**Finding the biaxial strain in the (0001) plane that gives YSc3Al3N7 (R3m) a target mean nearest-neighbour distance**

For YSc3Al3N7 (R3m), we seek the biaxial strain in the (0001) plane at which the mean nearest-neighbour distance equals 2.177 Å within 0.002 Å, using PET-MAD-S 1.6 calculations in UPET 0.3.1. For reference, the available settings are 0, +1.2, +2.4 and +3.6 %, and no others.

At 0 %, the first calculation yields 2.161 Å. The current value is too low. From physics, stretching a crystal usually moves its atoms apart, so the search steps to +1.2 %. This gives 2.177 Å. This lies within the tolerance, so the search ends after two runs.